To locate the biaxial strain in the (001) plane at which Cs2KInI6 (Fm-3m) attains a volume per atom of 50.8 Å³ within 0.2 Å³, we performed MACE-MPA-0 calculations in MACE 0.3.16 at several settings. Only the settings -2.4, -1.2, 0, +1.2 and +2.4 % are admissible in the runs, which means that the search proceeds over these values alone.

We begin at +1.2 %, where the calculation yields 51.6 Å³.

As the current result is too high and stretching a crystal usually gives it more volume, the search continues on the side this indicates, with −1.2 %. That run gives 49.7 Å³.

The linear estimate from the last two runs places the target at roughly +0.2 %, so the next run is made at 0 %, the nearest setting available. It gives 50.7 Å³.

With this value inside the tolerance, the search is complete after three runs.

The complete sequence of runs, from the first to the last, is given in the following table.

\begin{tabular}{lr}
\hline
strain (\%) & volume per atom (Å³) \\
\hline
1.2 & 51.6 \\
-1.2 & 49.7 \\
0 & 50.7 \\
\hline
\end{tabular}